The formation energy of crystals that contain titanium and the choice of a crystal

Among 13 crystals that contain titanium, we look for one whose formation energy is −0.68 eV/atom, to within 0.07 eV/atom. Each candidate is calculated in turn with PET-OMat-S, using UPET. We begin from the mean nearest-neighbour distance of the candidates, available from earlier calculations and listed below.

| candidate | mean nearest-neighbour distance (Å) |
|---|---|
| TiGe3 (Pm-3n) | 2.6547 |
| Ti3Cr2MoN6 (P-6) | 1.9990 |
| Ti3Nb2N5 (Immm) | 2.1304 |
| TiNbN2 (P-3m1) | 2.1734 |
| TiTaCo2 (P4/mmm) | 2.5580 |
| Ti3Co3SiGe2 (P-62m) | 2.4461 |
| Ti3W3SiGe2 (P-62m) | 2.5849 |
| ZrHf3Ti2N6 (Pm) | 2.1993 |
| ZrTi7N8 (C2/m) | 2.1115 |
| TiW2CN2 (Amm2) | 2.1690 |
| TiTaW (P3m1) | 2.7414 |
| HfTiN2 (P2/m) | 2.1686 |
| Ti3CrC2 (P6_3/mmc) | 2.2186 |

Earlier results for crystals that contain titanium show that those with a larger mean nearest-neighbour distance mostly have a higher formation energy. This guides the choice of the next candidate.

For ZrHf3Ti2N6, the first candidate, the calculation gives a formation energy of −1.79 eV/atom. The value falls short, so we pick TiTaCo2, whose mean nearest-neighbour distance is larger at 2.5580 Å. It yields −0.28 eV/atom. Joining the last two results by a straight line, we expect the target at a mean nearest-neighbour distance of about 2.4630 Å. Among those left, Ti3Co3SiGe2 (2.4461 Å) is nearest and gives −0.67 eV/atom. This crystal satisfies the search, which ends here after three runs.